Calculations with HLE16 in VASP 6.6.1 were made one candidate at a time to find which of 13 crystals that contain gallium had a minimum direct gap of 2.65 eV, with a tolerance of 0.08 eV. Before these calculations, the structures had been relaxed with a different method, r2SCAN.

The table below lists the mean atomic mass of the candidates, which was known before the search began.

| candidate | structure | mean atomic mass (u) |
|---|---|---|
| YAl2Ga3N6 | P-4m2 | 36.34 |
| AlGaCu2Se2S2 | C2 | 55.73 |
| Al2Ga3Sb5 | R3m | 87.19 |
| LiGaSeS | I2_12_12_1 | 46.92 |
| AlGaCu2Te2Se2 | C2 | 79.62 |
| GaP | zinc blende | 50.35 |
| Mg2GaAgS4 | I-42m | 44.31 |
| GaAgO2 | R-3m | 52.40 |
| Ga6SbAsP4 | C222 | 61.58 |
| Mg2GaAuS4 | I-42m | 55.44 |
| Al2Ga3InN6 | P-4m2 | 38.50 |
| GaIn3O6 | R3 | 51.02 |
| ScAl2Ga3N6 | P-4m2 | 32.68 |

For crystals that contain gallium, earlier work had found that the minimum direct gap tended to be smaller when the mean atomic mass was higher. This served as a guide in choosing candidates.

Starting with Al2Ga3InN6, the calculation gave 2.21 eV.

This was too low, so a crystal with a lower mean atomic mass was taken next: ScAl2Ga3N6, whose mean atomic mass was 32.68 u. It gave 3.22 eV.

A straight line through the two most recent results met the target at a mean atomic mass of about 35.96 u. Since YAl2Ga3N6 came nearest with 36.34 u, it was taken next and gave 2.62 eV.

This result met the target of 2.65 eV within the tolerance, so the crystal sought had been identified after three runs.